To find the share of S replaced by Te at which the Young's modulus of PbS (rock salt) comes to 55.0 GPa (within 0.7 GPa), I did a series of PET-OMAD-S calculations with UPET. Only 0, 25, 50, 75 and 100 % are available as settings for these runs.

The first run, at 0 %, gave 65.4 GPa. After the first result came back too high at an end of the range, the search could only go one way. 50 % was next in line and returned 58.9 GPa. From a linear estimate through the last two runs, the target should be at about 80 %. At 75 %, the nearest available setting, the result was 55.3 GPa. With that, the target of 55.0 GPa is met within the tolerance, and the search is done.